For YScAlN3 (P3m1), the task is to tune the biaxial strain in the (0001) plane until the density is 4.926 g/cm³ to within 0.010 g/cm³. The calculations were done with r2SCAN in GPAW. Runs are limited to -3, -2, -1 and 0 %, and no other settings are available.

Starting at −3 %, the result is 5.170 g/cm³.

The current value is too high, and stretching a crystal usually lowers its density. That makes −1 % the sensible next step. It gave 5.004 g/cm³.

A straight-line fit to the last two runs points to about −0.1 %. The nearest setting is 0 %, with a result of 4.925 g/cm³.

Good enough, as it's inside the tolerance, and the search ends there.

All of the runs mentioned so far are collected here, oldest first:

| strain (%) | density (g/cm³) |
|---|---|
| −3 | 5.170 |
| −1 | 5.004 |
| 0 | 4.925 |